I sought the strain along [001] under uniaxial stress at which the density of Fe3Co2Ni7 (Amm2) comes to 8.64 g/cm³ with a tolerance of 0.01 g/cm³, running MACE-MPA-0 calculations in MACE 0.3.16 at several settings. The available data are limited to the settings -1, 0, +1 and +2 %.

The run at 0 %, with which I began, gives 8.61 g/cm³. It is known that stretching a crystal usually lowers its density. With the current value too low, this points me towards -1 %, where the result is 8.65 g/cm³. This meets the target of 8.64 g/cm³ within the tolerance, which concludes the search.